Selecting crystals that contain aluminium by their minimum optical phonon frequency

The aim was to find which of 16 crystals that contain aluminium has a minimum optical phonon frequency of 122.68 cm⁻¹, within 6.00 cm⁻¹. Candidates were calculated one after another using PBEsol in the unnamed plane-wave code.

Earlier calculations provide the bulk modulus for every candidate. These values are given in the following table.

```
candidate          bulk modulus (GPa)
AlMoN2 (P3m1)                   225.9
Al2NiPt (Heusler)               187.4
Al3Sb5As4P4 (P1)                 21.6
Al3Pd5 (Cmmm)                   177.8
Ti2Al5Mo (P4/mmm)               129.0
AlB3As2P2 (R3m)                 120.8
AlGaIn2AsP3 (Cm)                 72.2
CaAlAsO (P6_3mc)                 71.7
AlGaO3 (R3c)                    229.5
AlCoCu (I4mm)                   175.2
TiAlPt2 (P4/mmm)                211.5
Al6Sb3As2P (Pm)                  62.9
Hf2AlN (P6_3/mmc)               164.0
AlGa2Cu3O6 (C2/m)               172.1
TaAlCoRu (P4mm)                 225.1
Zr3Al (Pm-3n)                   105.6
```

Among crystals that contain aluminium, a higher bulk modulus mostly goes with a higher minimum optical phonon frequency, according to earlier results. We use this to guide the search.

The first calculation, for AlGaO3, gave 189.15 cm⁻¹.

The value was too high. The next candidate, Hf2AlN, has a lower bulk modulus of 164.0 GPa, and it gave 58.62 cm⁻¹.

Drawing a straight line through the last two results gives a bulk modulus of about 196.1 GPa for the target. We chose Al2NiPt, at 187.4 GPa, and obtained 120.79 cm⁻¹.

It is therefore the crystal that was looked for. The search required three runs.